## LiScS2 (P3m1): choosing the biaxial strain in the (0001) plane to reach a target minimum direct gap

This section describes a search: at which biaxial strain in the (0001) plane does the minimum direct gap of LiScS2 (P3m1) come to 1.66 eV, within 0.02 eV? The calculations were done with PBE+D3(BJ), using GPAW. Only the settings 0, +0.5, +1 and +1.5 % can be computed, and the search is restricted to these values.

At 0 %, the first calculation gives 1.47 eV. Because the first run already sat at the end of the range and came out too low, every remaining setting lies on one side of it. We therefore continued with +1 % and obtained 1.61 eV. From the last two runs, a linear estimate gives about +1.36 %. At +1.5 %, the nearest available setting, the result is 1.69 eV. This search finds no suitable setting. The results for +1 % and +1.5 % lie on opposite sides of 1.66 eV, and neither is within the tolerance. The nearer is +1.5 %, at 1.69 eV. If the result changes linearly between them, the target corresponds to about +1.31 %.